This report covers a search for the pressure that gives SiO2 (Fd-3m) a band gap of 5.44 eV within 0.01 eV, based on PBE calculations in Quantum ESPRESSO. The available settings are limited to 0, 1.5, 3 and 4.5 GPa, and no runs are possible in between.

Run 1 at 0 GPa: 5.37 eV. With 1.5 GPa, the next run gives 5.41 eV. This follows from the first run, which used the outermost setting and returned a value that was too low, so only one side of the range was left to search.

The last two runs, joined by a straight line, point to roughly 2.6 GPa. Run at 3 GPa: 5.45 eV. This agrees with the target within tolerance, which ends the search.